# Solving for the biaxial strain in the (010) plane at which La2TaSbO8 (Cm) reaches a target effective electron mass

The question is at which biaxial strain in the (010) plane the effective electron mass of La2TaSbO8 (Cm) reaches 1.400 mₑ. A tolerance of 0.006 mₑ is allowed. Calculations with r2SCAN in the unnamed code answer it. Before these calculations, the structures had been relaxed with PBEsol. We can run the calculation at -1, 0, +1 and +2 %, and at no other setting.

A run at 0 % comes first. It returns 1.446 mₑ. The value lies above the target. The direction is not yet known. So we try −1 %, which gives 1.506 mₑ. Draw a straight line through the last two points. It meets the target near +0.8 %. At +1 %, the closest setting, we get 1.403 mₑ. This is within the tolerance. The search ends.

The runs are summarized in the following table. They appear in the order in which they were carried out.

```
strain (%),electron mass (mₑ)
0,1.446
-1,1.506
1,1.403
```